Screening crystals of space group P6/mmm for a given volume per atom

The task is to find, among 9 crystals of space group P6/mmm, a crystal whose volume per atom is 15.02 Å³ within 0.20 Å³. Calculations with MACE-MPA-0 in MACE treat one candidate after another.

The candidates and their known mean atomic masses are as follows.

| candidate | mean atomic mass (u) |
|---|---|
| NbSi2 | 49.69 |
| YMn6Ge2Sn4 | 79.89 |
| ErP2 | 76.40 |
| YRu3Si2 | 74.71 |
| ScCo3B2 | 40.56 |
| ErSi2 | 74.48 |
| LaFe3Si2 | 60.44 |
| NbIr6Ge6 | 129.39 |
| CoGe | 65.78 |

Previous work on crystals of space group P6/mmm shows that their mean atomic masses and volumes per atom mostly increase together, which guides the selection.

The first candidate is YMn6Ge2Sn4, with a volume per atom of 16.97 Å³. This is too high, so a crystal with a lower mean atomic mass is next: LaFe3Si2, with 60.44 u. It gives 15.04 Å³. The search stops here, since this crystal meets the requirement. It took two runs.